**The electron affinity across films with (001) faces: a search for a set value**

The task is to find which of 8 films with (001) faces has an electron affinity of 1.34 eV, within 0.10 eV. The electron affinity is calculated for one candidate at a time with PBE in GPAW 26.7.0. Geometries were taken from a prior relaxation with PBEsol.

Values of band gap for the candidates, as obtained in earlier calculations, are collected below.

```
candidate,crystal structure,film,band gap (eV)
Hg2P3Cl(001),C2/c,11.2 Å,0.35
AgCl(001),rock salt,10.9 Å,1.08
Li4NF(001),I4_1/a,4.9 Å,0.79
GeSn(001),Pmma,"6.2 Å, H-capped",0.70
LiInO2(001),I4_1/amd,4.6 Å,0.75
Os3Se4S2(001),–,"9 Å, S at the surface",0.27
AlN(001),rock salt,22.2 Å,3.30
BaLaHfBiO6(001),–,"9 Å, Bi at the surface",2.81
```

Among films with (001) faces, a larger band gap has in earlier results mostly gone with a smaller electron affinity, and the choice is made accordingly.

LiInO2(001) is calculated first. Its electron affinity is 4.52 eV. The result is too high. The next candidate therefore has a larger band gap: AlN(001), at 3.30 eV, which gives 1.35 eV. This meets the target within the tolerance, and the crystal sought is thus identified.